Finding the pressure that gives PbF2 (fluorite) a desired shortest interatomic distance

At which pressure does the shortest interatomic distance of PbF2 (fluorite) come to 2.540 Å, within a tolerance of 0.004 Å? To answer this, a series of PBEsol calculations was run in the unnamed code. Calculations are available only at -2, -1, 0, 0.3, 0.7, 1.5, 5, 7.5 and 10 GPa, so the answer can be given only in terms of these settings.

The first setting tried is 0.3 GPa, which gives 2.551 Å. The present value is too high. Given that pressure usually brings the atoms closer together, the appropriate step is towards 5 GPa, and the run at that setting returned 2.506 Å.

A straight line through the last two runs reaches the target at about 1.45 GPa. The nearest available setting is 1.5 GPa, which gives 2.538 Å. With this value inside the tolerance, the search is complete, having taken three runs in total.

Taken together, the runs of this section appear in the following table in chronological order.

```
pressure (GPa)  shortest distance (Å)
0.3                             2.551
5                               2.506
1.5                             2.538
```